We seek, among 10 crystals of four elements, a crystal whose effective electron mass is 0.422 mₑ, to within 0.010 mₑ. Candidates are calculated one after another with PBE in Quantum ESPRESSO.

The band gap of each candidate has been calculated before. The table that follows reports these results.

<table>
<tr><th>candidate</th><th>structure</th><th>band gap (eV)</th></tr>
<tr><td>K2NaAlF6</td><td>Fm-3m</td><td>6.827</td></tr>
<tr><td>Na2TaNbO6</td><td>Fm-3m</td><td>1.944</td></tr>
<tr><td>SiGeN2O</td><td>P2_1</td><td>3.641</td></tr>
<tr><td>ZnPb3Te3Se</td><td>R3m</td><td>0.624</td></tr>
<tr><td>Hf2SiGeO8</td><td>Immm</td><td>1.602</td></tr>
<tr><td>MgZnSeS</td><td>Pmm2</td><td>1.969</td></tr>
<tr><td>ZnAlInS4</td><td>R3m</td><td>1.287</td></tr>
<tr><td>Sr2CaHf2O7</td><td>I4mm</td><td>3.715</td></tr>
<tr><td>Ga2Cd3SnO8</td><td>Cm</td><td>0.423</td></tr>
<tr><td>RbKMg2F6</td><td>Fm-3m</td><td>6.933</td></tr>
</table>

Among crystals of four elements, a larger band gap has mostly gone with a larger effective electron mass in earlier results. The search uses this to choose among the candidates. The search starts with Ga2Cd3SnO8. The result is 0.136 mₑ. Since the value is too low, the next candidate should have a larger band gap. For Sr2CaHf2O7 (3.715 eV), the result is 0.524 mₑ. This is too high, so a crystal with a smaller band gap comes next. It is MgZnSeS, with a band gap of 1.969 eV, and it gives 0.179 mₑ. The last two results define a straight line. It reaches the target at a band gap of roughly 3.199 eV, so SiGeN2O, at 3.641 eV, is next. Its value is 0.424 mₑ. This value is close enough to the target of 0.422 mₑ. The search among the crystals ends here.